Searching crystals that contain tin for a chosen maximum zone-centre phonon frequency without LO shift

There are 15 crystals that contain tin to choose from, and the one wanted has a maximum zone-centre phonon frequency without LO shift of 834.1 cm⁻¹, to within 30.0 cm⁻¹. Its maximum zone-centre phonon frequency without LO shift is found by calculations with PET-OMat-S in UPET 0.3.1, done for one candidate after another.

From previous calculations, the volume per atom is known for all of the candidates. These values are collected in the table.

<table>
<tr><th>candidate</th><th>structure</th><th>volume per atom (Å³)</th></tr>
<tr><td>Si3SnO8</td><td>Immm</td><td>9.2</td></tr>
<tr><td>Ni2AgSn</td><td>Heusler</td><td>14.7</td></tr>
<tr><td>SnC</td><td>wurtzite</td><td>16.4</td></tr>
<tr><td>CuPd2Sn</td><td>P3m1</td><td>17.0</td></tr>
<tr><td>Ni5AgSn2</td><td>Amm2</td><td>13.9</td></tr>
<tr><td>AlSn3N</td><td>Pm-3m</td><td>21.8</td></tr>
<tr><td>Sc3SnC</td><td>Pm-3m</td><td>18.7</td></tr>
<tr><td>CsRbSn2Cl6</td><td>P4/mmm</td><td>35.5</td></tr>
<tr><td>Nb2NiSnO8</td><td>C2/m</td><td>14.2</td></tr>
<tr><td>AgAu4Sn</td><td>P-6m2</td><td>19.2</td></tr>
<tr><td>Ni2AuSn</td><td>Cmcm</td><td>14.9</td></tr>
<tr><td>CdSnAs2</td><td>I-42d</td><td>29.6</td></tr>
<tr><td>Au3Pd3Sn2</td><td>R3m</td><td>18.1</td></tr>
<tr><td>HfPt2SnS8</td><td>C2/m</td><td>22.2</td></tr>
<tr><td>CoCu5Sn6</td><td>P-3m1</td><td>18.9</td></tr>
</table>

Earlier results for crystals that contain tin show that those with a larger volume per atom mostly have a lower value of the maximum zone-centre phonon frequency without LO shift. This was used to guide the choice of candidates.

The first calculation is for CdSnAs2 and gives 210.6 cm⁻¹. Since the result is below the target, a crystal with a smaller volume per atom is chosen next. This is Ni2AuSn, whose volume per atom is 14.9 Å³, and it gives 222.4 cm⁻¹. This is too low, so the next candidate has a smaller volume per atom: Si3SnO8, with 9.2 Å³. It gives 882.8 cm⁻¹. The value is too high. The next choice is therefore Ni5AgSn2, which has a larger volume per atom of 13.9 Å³, and its result is 242.3 cm⁻¹. Since no untried candidate has a volume per atom between 9.2 Å³ and 13.9 Å³, which is where the results and the search rule place the wanted crystal, the search ends without a result. Si3SnO8 came closest, with 882.8 cm⁻¹.